## Sr2ZrTiO6 (P4mm): determination of the pressure required for a specified lattice parameter c

We require the pressure that brings the lattice parameter c of Sr2ZrTiO6 (P4mm) to 4.126 Å (tolerance 0.004 Å). Runs were made with UPET at the PET-MAD-S 1.6 level. Runs are limited to 0, 2, 4 and 6 GPa, and no intermediate settings are available.

Starting at 4 GPa, the value obtained is 4.071 Å. Because pressure usually shortens the lattice parameters, a value that is too low points towards 2 GPa. That setting is run next and yields 4.096 Å. Drawing a straight line through the two most recent results puts the target near -0.4 GPa. At 0 GPa, the closest available setting, the result is 4.127 Å. The result is within tolerance of the target of 4.126 Å, and the search closes here.